# Adjusting share of Au replaced by Pt to reach a target volume per atom for ScAu (CsCl type)

Goal: a volume per atom of 17.8 Å³ for ScAu (CsCl type), within 0.1 Å³, by adjusting the share of Au replaced by Pt. All runs use PBEsol in Quantum ESPRESSO. Runs are possible at 0, 33.3, 66.7 and 100 %, and at no settings outside this list.

Starting at 33.3 %, I get 18.3 Å³. Too high so far. I need a second point to see the direction, and the run at 100 % gives 17.3 Å³. From the last two runs, a linear estimate gives roughly 67 %. I use 66.7 %, as close as the settings allow, and get 17.8 Å³. This result is close enough to the target of 17.8 Å³, and I end the search after three runs.